## Searching among crystals of space group P2_13 for a given minimum optical phonon frequency

Among 9 crystals of space group P2_13, we seek one whose minimum optical phonon frequency is 137.06 cm⁻¹, to within 4.00 cm⁻¹. Each candidate is calculated in turn with MACE-MPA-0, using MACE. For all candidates, the mean atomic mass is known in advance. The values are as follows.

| candidate | mean atomic mass (u) |
|---|---|
| PdSnSe | 101.37 |
| RhSi | 65.50 |
| MnSi | 41.51 |
| RuSi | 64.58 |
| NiSnSe | 85.46 |
| CoSi | 43.51 |
| OsSi | 109.16 |
| NiSi | 43.39 |
| CoGe | 65.78 |

The choice is guided by a tendency seen in earlier results for crystals of space group P2_13: a higher mean atomic mass mostly goes with a lower minimum optical phonon frequency.

1. Starting with PdSnSe, we obtain 64.52 cm⁻¹.
2. As the result is too low, we proceed to RuSi, whose mean atomic mass of 64.58 u is lower. The calculation gives 120.19 cm⁻¹.
3. The value lies below the target, which points to a crystal with a lower mean atomic mass. For NiSi, with 43.39 u, the result is 138.11 cm⁻¹.

The calculation for NiSi gives 138.11 cm⁻¹, within the tolerance of the target, and the search is complete after three runs.